At which pressure does the lattice parameter a of TiSe5 (Cmcm) reach 3.5506 Å, within 0.0020 Å? This is answered with r2SCAN+D3(BJ) calculations in VASP 6.6.1. Only the following settings can be run: 0, 0.5, 1 and 1.5 GPa.

Starting at 0 GPa, the value comes out as 3.5623 Å. Current value: too high. Because pressure usually shortens the lattice parameters, the search moves toward 0.5 GPa. Result: 3.5544 Å. That moved toward the target without reaching it. Going further, to 1 GPa, gives 3.5465 Å. Settings 0.5 GPa and 1 GPa are neighbours, and their results bracket 3.5506 Å. Neither is close enough. The nearest result comes from 0.5 GPa (3.5544 Å). Linear interpolation puts the target near 0.74 GPa.